To find a crystal with a minimum direct gap of 1.23 eV (within 0.07 eV) among 8 crystals of space group I-42d, I ran PBEsol+D3(BJ) calculations in GPAW, one candidate after another. These calculations start from structures relaxed earlier with r2SCAN. The mean atomic mass of every candidate is already known and is listed below.

| candidate | mean atomic mass (u) |
|---|---|
| AlAgSe2 | 73.20 |
| Be2TeSe | 56.15 |
| GaAlN2 | 31.18 |
| GaAlP2 | 39.66 |
| ZnBeSe2 | 58.08 |
| Cd2TeSe | 107.85 |
| Mg2TeSe | 63.80 |
| ZnBeO2 | 26.60 |

Within crystals of space group I-42d, earlier results point to a smaller minimum direct gap for those with a higher mean atomic mass in most cases, so I used that as a guide.

For Be2TeSe, the first candidate, the minimum direct gap came out as 3.61 eV. Since the result is above the target, I picked Cd2TeSe, whose mean atomic mass is higher, at 107.85 u. It came out at 0.47 eV. With the result too low, I turned to AlAgSe2, which has a lower mean atomic mass (73.20 u), and obtained 1.11 eV. Drawing a straight line through the two latest results gives about 66.70 u for the mean atomic mass. Mg2TeSe, at 63.80 u, is the nearest of the remaining crystals, and its result was 2.14 eV. No luck, I'm sorry to say. The search is done, and whilst the results and the guiding rule suggest a mean atomic mass somewhere from 63.80 u to 73.20 u, there isn't an untried candidate within those bounds. Of everything tested, AlAgSe2 came nearest, at 1.11 eV.